Setting the mean nearest-neighbour distance of NiAg2Pd (Pmmm) by variation of biaxial strain in the (010) plane

Calculations with SevenNet-l3i5, performed in SevenNet, were used to establish at which biaxial strain in the (010) plane the mean nearest-neighbour distance of NiAg2Pd (Pmmm) came to 2.758 Å within a tolerance of 0.002 Å. Runs were possible only at the following settings: -0.8, 0, +0.8 and +1.6 %.

The search began at 0 %, where the result was 2.742 Å.

The current value was too low, and because stretching a crystal usually moves its atoms apart, the search turned to the side this implied. At +0.8 % the result was 2.759 Å.

The value was within the tolerance, so the search concluded after two runs.

Interpolated between the runs, a value of exactly 2.758 Å corresponded to about +0.753 %.